The pressure at which SrRuO3 (Imma) has the wanted shortest interatomic distance

Which pressure puts the shortest interatomic distance of SrRuO3 (Imma) at 1.972 Å, within 0.001 Å? Calculations with PBEsol in the unnamed plane-wave code settle it. Runs are only available at 0, 0.3, 0.7, 1.5 and 3 GPa.

First run at 0 GPa, result 1.977 Å. So far the result is too high. Because pressure usually brings the atoms closer together, the setting moves to 0.7 GPa, which gives 1.975 Å.

The last two runs, joined by a straight line, put the target near 1.75 GPa. The closest available, 1.5 GPa, gives 1.972 Å. 1.5 GPa does it, with 1.972 Å against the target of 1.972 Å. Total: three runs.